# Identifying, among crystals of space group P6_3mc, a crystal of given minimum direct gap

Which of 10 crystals of space group P6_3mc has a minimum direct gap of 2.615 eV, within 0.100 eV, is determined by calculating the minimum direct gap of one candidate at a time with PBE in Quantum ESPRESSO. The table below lists the formation energy of each candidate, taken from earlier calculations.

\begin{tabular}{lr}
\hline
candidate & formation energy (eV/atom) \\
\hline
MgCdSe2 & -0.93 \\
Sc3GaN4 & -1.38 \\
SiPbC2 & 0.85 \\
GaPb3PO7 & -1.56 \\
Ba3BPO7 & -2.81 \\
MgZnSe2 & -0.96 \\
Mg2SiO4 & -2.38 \\
BaIn2SbP & -0.52 \\
Zn2HgS3 & -0.55 \\
Ba3AlPO7 & -2.76 \\
\hline
\end{tabular}

Within crystals of space group P6_3mc, earlier results associate a higher formation energy mostly with a smaller minimum direct gap, which guides the choice.

For the first candidate, Mg2SiO4, the minimum direct gap comes out as 2.796 eV. With the value too high, the next choice is GaPb3PO7, whose formation energy of -1.56 eV/atom is higher. The calculation gives 2.584 eV. This lies within the tolerance, which identifies this crystal as the one sought.